For BaZrO3 (cubic perovskite), which biaxial strain in the (110) plane brings the maximum zone-centre phonon frequency without LO shift to 470.99 cm⁻¹, within 2.00 cm⁻¹? We calculate it with PBE, using VASP. Only -1.2, 0, +1.2 and +2.4 % are possible settings for a run here.

Run one, at +1.2 %: 464.52 cm⁻¹. Too low, and with a single point the direction is unclear. A second run at -1.2 % gives 505.15 cm⁻¹. With the target between -1.2 % and +1.2 %, we pick 0 % in the middle range and get 470.13 cm⁻¹. The result matches 470.99 cm⁻¹ within the tolerance, which ends the search after three runs. Between the runs, a setting of about -0.03 % would hit 470.99 cm⁻¹ exactly.